Searching films that contain tin for a wanted surface energy

Which of 10 films that contain tin has a surface energy of 2.238 J/m², within 0.080 J/m²? We calculate the surface energy with PET-MAD-S 1.6 in UPET, one candidate at a time.

Earlier calculations give us a starting point: the mean nearest-neighbour distance of each candidate, shown in the table below.

<table>
<tr><th>candidate</th><th>crystal structure</th><th>film</th><th>mean nearest-neighbour distance (Å)</th></tr>
<tr><td>Mg2SiSnN4(100)</td><td>I-4</td><td>7.1 Å</td><td>1.8492</td></tr>
<tr><td>ZnPtSn2(11-20)</td><td>P-3m1</td><td>8.8 Å</td><td>2.6340</td></tr>
<tr><td>ZnIrRuSn(110)</td><td>P4mm</td><td>8.8 Å</td><td>2.6222</td></tr>
<tr><td>GaSnTe2(110)</td><td>P4/mmm</td><td>12.2 Å</td><td>2.9022</td></tr>
<tr><td>CdSn4Se5(100)</td><td>I4/m</td><td>14.0 Å</td><td>2.7546</td></tr>
<tr><td>SnO2(001)</td><td>rutile</td><td>4.9 Å</td><td>1.9602</td></tr>
<tr><td>LiMgSn(110)</td><td>half-Heusler</td><td>6.7 Å</td><td>2.7450</td></tr>
<tr><td>SnF2(001)</td><td>P2_12_12_1</td><td>8.2 Å</td><td>2.0723</td></tr>
<tr><td>Si3Ge3SnC(010)</td><td>Cm</td><td>5.8 Å</td><td>2.1621</td></tr>
<tr><td>SrSnP(100)</td><td>P4/nmm</td><td>10.8 Å</td><td>2.6384</td></tr>
</table>

Earlier results show that, for films that contain tin, the surface energy is mostly lower where the mean nearest-neighbour distance is larger. This is the rule we use to pick candidates.

We begin with Mg2SiSnN4(100), which gives 3.141 J/m². That is too high, so next we take a crystal with a larger mean nearest-neighbour distance: Si3Ge3SnC(010), whose mean nearest-neighbour distance is 2.1621 Å. It gives 1.177 J/m². Drawing a straight line through the last two results, we expect the target near a mean nearest-neighbour distance of 1.9931 Å. The closest remaining candidate is SnO2(001), at 1.9602 Å, which gives 2.280 J/m². So this crystal is the one we were searching for, and we can stop here.